## Which of the crystals that contain nickel has the wanted longitudinal speed of sound

The question is which of 17 crystals that contain nickel has a longitudinal speed of sound of 3.95 km/s to within 0.10 km/s. The longitudinal speed of sound is obtained candidate by candidate from MACE-MPA-0 calculations in MACE. For each candidate, the mean atomic mass is known in advance, as the following table shows.

```
candidate       structure  mean atomic mass (u)
Ni7PtSi6Ge2            Pm                 57.48
NaLiNi2O4            P2/m                 26.41
Ni4PtGe             P-6m2                 83.75
FeCoNi6            P4/mmm                 58.37
NiPdGe             Pmn2_1                 79.25
NiPtRu6             P-6m2                107.52
Ni12Pd2Pt            C2/m                 74.15
Zn2GaNi3           P4/mmm                 62.76
CoNiB                Ima2                 42.81
GdNiBi       half-Heusler                141.64
AlCoNi       half-Heusler                 48.20
V2CoNiSi2           P-4m2                 45.95
CoNiCu2              R-3m                 61.18
NiPdPt2Si2          P-4m2                101.91
Fe3Co4Ni5          P4/mmm                 58.06
CoNiPdPt             P2/m                104.78
Ni7Ru               Fm-3m                 63.99
```

Earlier results for crystals that contain nickel show that those with a higher mean atomic mass mostly have a lower longitudinal speed of sound, and we use this to guide the choice of the next candidate.

We start with CoNiB and obtain a longitudinal speed of sound of 6.92 km/s.

That is too high, so the next candidate should have a higher mean atomic mass: GdNiBi, with 141.64 u, which gives 3.94 km/s.

We have therefore found the crystal in question and can stop here.